Reaching a chosen band gap in MgZnO2 (P-4m2) by adjusting biaxial strain in the (001) plane

For MgZnO2 (P-4m2), we search for the biaxial strain in the (001) plane that yields a band gap of 3.51 eV, allowing a deviation of 0.01 eV. Each trial is a calculation with G0W0@PBE in VASP 6.6.1. Before these calculations, the crystal structures had been relaxed with a different method, namely PBE. The calculations, however, can only be carried out at -1.2, 0, +1.2 and +2.4 %, and at no other settings.

We begin at 0 %, where the calculation yields 3.59 eV. The result is too high, but a single run leaves the direction open. A second calculation at +2.4 % gives 3.51 eV. This meets the target: at +2.4 % the result is 3.51 eV, reached after two runs in all.